The minimum direct gap of Al2GaInN4 (P3m1) is to reach 1.211 eV, within 0.008 eV, by a suitable choice of biaxial strain in the (0001) plane. Calculations with PBE in VASP 6.6.1 find it. The search is restricted to -2, -1, 0, +1 and +2 %, since no other settings can be run.

Run 1, at 0 %, gives 1.162 eV. Too low. A single run does not tell the direction, so we try +1 % as well and get 1.195 eV. The last step went the right way but not far enough, so the next run is at +2 %, further on. It gives 1.214 eV. This lies within the tolerance, so the search ends after three runs. Exactly 1.211 eV would lie at about +1.84 %, by interpolation between the runs.